**Identification of a crystal with a given ionisation energy among films with (11-20) faces**

Calculations with PBE+D3(BJ) in GPAW 26.7.0 are used to find, among 13 films with (11-20) faces, one with an ionisation energy of 5.277 eV within 0.040 eV. Each calculation treats a single candidate. The geometries on which these values rest were obtained by relaxation with PBEsol.

Values of the band gap are available for every candidate from prior calculations. They are given in the table.

```
candidate          crystal structure             film  band gap (eV)
GeSn(11-20)                 wurtzite  4.3 Å, H-capped            2.4
SrBiSbO6(11-20)                 P312            5.4 Å            1.3
Cd2SeS(11-20)                    R3m            8.4 Å            1.6
Cd2AsCl(11-20)                   R3m            8.8 Å            0.9
MgZn2Te3(11-20)                 P3m1            8.7 Å            2.1
GaInN2(11-20)                   P3m1            5.0 Å            0.7
K2BrCl(11-20)                   R-3m            9.0 Å            4.1
GaAlN2(11-20)                   R-3m            8.8 Å            0.5
InBP2(11-20)                     R3m            3.6 Å            1.2
InAgSe2(11-20)                  P3m1            8.6 Å            0.8
In3As2P(11-20)                  P3m1            6.4 Å            0.5
GaSb(11-20)                 wurtzite            4.3 Å            1.3
AlIn2SbAs2(11-20)               P3m1            8.7 Å            1.0
```

For films with (11-20) faces, previous calculations indicate that the ionisation energy is mostly higher where the band gap is larger. The candidates are selected on this basis.

Starting with InAgSe2(11-20), one obtains 5.486 eV. This is too high, so a crystal with a smaller band gap is taken next: GaAlN2(11-20), with a band gap of 0.5 eV. It gives 4.651 eV. A linear estimate from the last two results puts the target near a band gap of 0.7 eV. The closest remaining candidate is GaInN2(11-20), with 0.7 eV, which yields 5.277 eV. Since this crystal matches the target of 5.277 eV, the search concludes with it.